### The biaxial strain in the (001) plane that brings Mg2Zn3O5 (Cm) to the wanted volume per atom

At what biaxial strain in the (001) plane does Mg2Zn3O5 (Cm) reach a volume per atom of 11.772 Å³, to within 0.008 Å³? I run r2SCAN calculations in VASP 6.6.1 to answer that. Keep in mind that the setup allows -1.5, -1, -0.5 and 0 % and nothing else.

Starting at 0 %, I get a value of 11.829 Å³.

So far the value comes out too high. I choose -0.5 % next because stretching a crystal usually gives it more volume, and it gives 11.789 Å³.

The value moves toward the target without reaching it, so I go on to -1 % and get 11.748 Å³.

Although 11.772 Å³ falls between the results for the neighbouring settings -1 % and -0.5 %, neither of them comes within the tolerance, so the search ends without a match. Of the two, -0.5 % comes closest with 11.789 Å³, and interpolating linearly between them puts the target near -0.71 %.